**Finding the biaxial strain in the (0001) plane that gives ZnS (P6_3mc) a chosen mean nearest-neighbour distance**

For ZnS (P6_3mc), the mean nearest-neighbour distance depends on the biaxial strain in the (0001) plane. We look for the setting that gives 2.325 Å, within 0.001 Å, using PBEsol in VASP. Only a fixed set of settings can be run: -1.6, -0.8, 0, +0.8 and +1.6 %.

A first calculation at −0.8 % gives 2.311 Å. Here the result is too low. Since stretching a crystal usually moves its atoms apart, we can tell where to look rather than guess. The next run uses +0.8 %, and it yields 2.325 Å. This meets the target of 2.325 Å within the tolerance. The search took two runs.